Using G0W0@r2SCAN in VASP, I calculate the band gap of 12 crystals that contain selenium one by one until one comes to 1.31 eV, within 0.05 eV. All calculations start from structures relaxed with another method, r2SCAN+D3(BJ).

The following table gives the known mean atomic mass of every candidate.

| candidate | structure | mean atomic mass (u) |
|---|---|---|
| Hf3SeS5 | R3 | 86.08 |
| InSe | P6_3mc | 96.90 |
| Ga2TeSe | P-3m1 | 86.50 |
| InBi3Se6 | R3m | 121.56 |
| GaSe | P6_3mc | 74.35 |
| InSe | R3m | 96.90 |
| Hf2Sn2SeS7 | P3m1 | 74.82 |
| H2Se6C7 | P-1 | 37.33 |
| In2TeSe | R3m | 109.05 |
| WMo3Se6S2 | Cm | 84.14 |
| AlSe | P6_3mc | 52.98 |
| Al2TeSe | R3m | 65.13 |

To pick candidates, I rely on what earlier results show for crystals that contain selenium: those with a higher mean atomic mass mostly have a smaller band gap.

I begin the search with Hf3SeS5 and obtain 2.08 eV. I need a lower value, so I go to a crystal with a higher mean atomic mass. For InBi3Se6, with 121.56 u, I get 0.89 eV. I draw a straight line through the last two points and read off a mean atomic mass of about 109.04 u. Among those left, In2TeSe (109.05 u) is nearest, and I get 0.93 eV. I need a higher value, so I go to a crystal with a lower mean atomic mass. For Ga2TeSe, with 86.50 u, I get 1.58 eV. The result is above the target. I therefore choose InSe (P6_3mc), with a higher mean atomic mass of 96.90 u, and get 1.33 eV. This is the crystal I was after, which ends the search.